The goal is a volume per atom of 11.67 Å³ for NaF (rock salt), with a tolerance of 0.04 Å³. We vary the pressure and calculate each case with PET-OMAD-S+D3(BJ) in UPET. The choice is restricted. Runs are possible at 0, 1.5, 3 and 4.5 GPa, and not at values in between.

A first calculation at 0 GPa gives 11.99 Å³. Here the result is too high. Since pressure lowers the volume per atom, we can tell where to look rather than guess. The next run uses 3 GPa, and it yields 11.40 Å³.

The last two runs define a straight line. It meets the target at about 1.6 GPa, so we take the nearest setting, 1.5 GPa. The result is 11.68 Å³. We are now within the tolerance, and the search is complete.